Setting the mean nearest-neighbour distance of Y2O3 (R-3c) by varying the share of Y replaced by Ga

At which share of Y replaced by Ga does the mean nearest-neighbour distance of Y2O3 (R-3c) reach 1.9797 Å, within 0.0100 Å? Runs with SevenNet-l3i5 in SevenNet answer this. The choice is limited to 0, 25, 50, 75 and 100 %, since calculations are possible at these settings and at no others.

At 100 %, the first calculation gives 1.9512 Å. Since the first run already used an end setting and fell short, the remaining candidates all lie on one side of it. Of these, 50 % was tried next and gave 2.0233 Å.

A straight line through the last two runs reaches the target at about 80 %. The nearest available setting, 75 %, gives 1.9849 Å. Since the result is within the tolerance, the search ends.